# Determination of the biaxial strain in the (001) plane at which MoTeSe (Pm) attains a specified density

A value of the biaxial strain in the (001) plane is sought for which MoTeSe (Pm) has a density of 7.22 g/cm³, within 0.01 g/cm³. The density is calculated with r2SCAN+D3(BJ) using VASP 6.6.1. No settings other than -1.5, -1, -0.5 and 0 % are available for runs.

Starting at 0 %, the calculation yields 7.19 g/cm³. Because stretching a crystal usually lowers its density, a value that is too low indicates on which side the search should continue. Accordingly, −1 % is tried next, and 7.25 g/cm³ is obtained. On a straight line through the last two results the target lies near −0.50 %. This is approximated by −0.5 %, which gives 7.22 g/cm³. The target of 7.22 g/cm³ is thus reached within the tolerance, and the search ends here.